Among 8 crystals that contain nickel, which one reaches a minimum direct gap of 5.17 eV, within 0.20 eV? Candidates are calculated one by one with mBJ in VASP. For the structures themselves, a prior relaxation with r2SCAN was used.

Already known for every crystal is the mean atomic mass, given in the table below.

| candidate | structure | mean atomic mass (u) |
|---|---|---|
| TiNiO3 | R3c | 31 |
| Ti4NiPt3Ge4 | R3m | 94 |
| NiCO3 | R-3c | 24 |
| Na2NiO2 | Immm | 27 |
| La4NiO8 | Cmmm | 57 |
| HfNiO3 | R3c | 57 |
| ScNiSb | half-Heusler | 75 |
| ZrNiO3 | R3c | 40 |

Earlier results for crystals that contain nickel show that those with a higher mean atomic mass mostly have a smaller minimum direct gap, which helps guide the choice.

First up is ZrNiO3, which gives 4.31 eV.

That is too low, so a crystal with a lower mean atomic mass comes next: NiCO3, whose mean atomic mass is 24 u. It gives 5.29 eV.

With that, the search is over, since this crystal meets the target within tolerance.